Dependence of the maximum zone-centre phonon frequency without LO shift of MgZn3O4 (Cm) on biaxial strain in the (100) plane

This section determines the biaxial strain in the (100) plane at which the maximum zone-centre phonon frequency without LO shift of MgZn3O4 (Cm) reaches 561.2 cm⁻¹, within 2.0 cm⁻¹. The question is answered by calculations with PBEsol in the unnamed code. Calculations can be performed only at the following settings: -2.4, -1.2, 0, +1.2 and +2.4 %.

A first calculation is carried out at 0 % and returns 543.6 cm⁻¹. The result lies below the target. Since one run alone does not show which way to go, a further calculation follows at −1.2 %. It yields 553.2 cm⁻¹.

Drawing a straight line through the two most recent runs gives an estimate of about −2.2 %. Of the available settings, −2.4 % lies nearest, and the run there gives 562.6 cm⁻¹. The result is therefore close enough to the target of 561.2 cm⁻¹, and the search ends after three runs.